## Tuning the pressure to reach a chosen density in BaAgBi (P6_3/mmc)

Here is the question. At which pressure does the density of BaAgBi (P6_3/mmc) reach 7.84 g/cm³, within 0.02 g/cm³? We answer it with PBEsol calculations in GPAW 26.7.0. There are runs at 0, 0.5, 1 and 1.5 GPa. Those are the only settings we can use.

First try: 1.5 GPa. That gives 8.14 g/cm³. Right now we are too high. From physics, pressure raises the density. So the next run should use 0.5 GPa. That run gives 7.95 g/cm³.

The last two runs define a straight line. That line reaches the target around -0.08 GPa. So we go to 0 GPa, which gives 7.84 g/cm³. That is close enough to the target. The search took three runs.

This table puts every run from the text in one place. It keeps the order in which they ran.

\begin{tabular}{lr}
\hline
pressure (GPa) & density (g/cm³) \\
\hline
1.5 & 8.14 \\
0.5 & 7.95 \\
0 & 7.84 \\
\hline
\end{tabular}